Calculations with PET-OMAD-S+D3(BJ) in UPET 0.3.1 are used to find out at which share of As replaced by N the longitudinal speed of sound of BAs (zinc blende) equals 7.5 km/s, within 0.4 km/s. Only the following settings are available for runs: 0, 25, 50, 75 and 100 %.

We begin at 50 % and obtain 8.8 km/s.

This is too high, and one run cannot tell us which way to go. A second run at 25 % gives 8.3 km/s.

Not far enough yet. The next setting along the same direction is 0 %, and it gives 7.3 km/s.

This result is close enough to the target of 7.5 km/s, and we stop here after three runs.